Searching sheets that contain bromine for a wanted ionisation energy

Here we have 10 sheets that contain bromine, and we look for one with an ionisation energy of 6.234 eV, within 0.080 eV. The ionisation energy is calculated for one candidate at a time with LDA in GPAW. A different method, PBE+D3(BJ), was used earlier to relax the crystal structures.

The table below lists the band gap for each candidate, taken from earlier calculations.

```
candidate          form  band gap (eV)
BiBr3      single layer          2.843
MgZnBr4        2 layers          3.404
YBr3           2 layers          3.592
NiBr2          3 layers          0.286
InBr3          2 layers          2.472
LiInI2Br2      2 layers          1.451
Nb3Br8         2 layers          0.235
NbInP2Br2  single layer          0.361
PtPBr          3 layers          0.446
AuBr           5 layers          1.390
```

To choose well, we use what earlier results show for sheets that contain bromine, namely that a larger band gap mostly comes with a higher ionisation energy.

For BiBr3, the first one we try, the ionisation energy is 7.077 eV.

Since the result is too high, the next candidate should have a smaller band gap. We take LiInI2Br2 (1.451 eV) and get 6.635 eV.

The value is above the target. We move to a smaller band gap and pick PtPBr, with 0.446 eV, which gives 5.354 eV.

If we draw a straight line through the last two results, the target falls at a band gap of about 1.136 eV. The closest remaining candidate is AuBr (1.390 eV), which gives 5.518 eV.

Here the search comes to an end without a hit. To see why, look at the range: based on what we have computed and the rule behind the search, the band gap should sit between 1.390 eV and 1.451 eV. Every candidate still left lies outside it. Of the crystals we did compute, LiInI2Br2 came closest, with 6.635 eV.